Search for a specific formation energy among crystals of space group R32

Which of the 8 crystals of space group R32 has a formation energy within 0.08 eV/atom of -3.01 eV/atom? I calculated the candidates in turn with PBEsol, using Quantum ESPRESSO.

The mean nearest-neighbour distance of each candidate is known from earlier calculations and is listed below.

| candidate | mean nearest-neighbour distance (Å) |
|---|---|
| ZnSnO3 | 2.030 |
| LiP2HO6 | 1.643 |
| VMo2N3 | 2.111 |
| ScAlO3 | 1.956 |
| Ta2CuHgO6 | 2.052 |
| BaZrAl2O6 | 1.995 |
| SrNbAl2O6 | 1.945 |
| Mg6As2PBr3 | 2.658 |

Earlier results for crystals of space group R32 show that those with a larger mean nearest-neighbour distance mostly also have a higher formation energy, and this is used to guide the choice of candidates. The first candidate is ScAlO3, with a calculated formation energy of -3.30 eV/atom. That is too low, so the next candidate should have a larger mean nearest-neighbour distance: ZnSnO3, at 2.030 Å. It gave -1.59 eV/atom. The value is too high. Moving to a smaller mean nearest-neighbour distance, the next candidate was BaZrAl2O6, with 1.995 Å, and it gave -2.97 eV/atom. The result agrees with -3.01 eV/atom, which identifies this crystal as the one sought.